The in-plane stress of Sn2Se3S (P-3m1) is calculated at several values of biaxial strain in the (0001) plane with MACE-MPA-0+D3(BJ) in MACE, until it reaches 1.7 GPa to within 0.4 GPa. Results can only be obtained for -3, -1.5, +1.5 and +3 %.

The initial calculation, at -1.5 %, returns -2.1 GPa. At this stage the result is too low. It is known that more stretching needs more tensile stress, so the search moved to +3 %, which gave 3.3 GPa. A linear estimate from the last two runs puts the target at roughly +1.7 %. The closest setting available is +1.5 %, and it gives 1.8 GPa. This lies within the tolerance, so the search ends here.